## Finding the shear strain ε_xz that gives ZnF2 (rutile) a target energy above the undeformed crystal

We search for the shear strain ε_xz at which the energy above the undeformed crystal of ZnF2 (rutile) reaches 0.5 meV/atom within 0.1 meV/atom, computing each run with PBE in the unnamed plane-wave code. Runs are possible only at +0.33, +0.67, +1, +1.33, +1.67 and +2 %, and the search therefore stays within this set.

The first run, at +0.33 %, gives 0.1 meV/atom.

So far the value is too low. We know that the energy rises as the crystal is deformed further. The next run therefore uses +1 % and returns 0.5 meV/atom.

This is close enough to the target of 0.5 meV/atom, and the protocol ends after two runs.